At which biaxial strain in the (001) plane does the minimum direct gap of NaBH8O7 (P-1) reach 3.924 eV, within 0.004 eV? vdW-DF-C09 calculations in SIESTA answer this. Relaxation of the structures had been done earlier, with PBE+D3(BJ). Calculations are limited to the settings -2, -1, 0, +1 and +2 %.

The first run, at 0 %, gives 3.902 eV. That is too low, and one run does not show which way to go, so a second run follows at -2 %: 3.946 eV. A straight line through the last two results points to roughly -1.0 %. We take -1 %, the nearest setting available, and get 3.922 eV. That meets the target 3.924 eV within the tolerance. Search complete after three runs.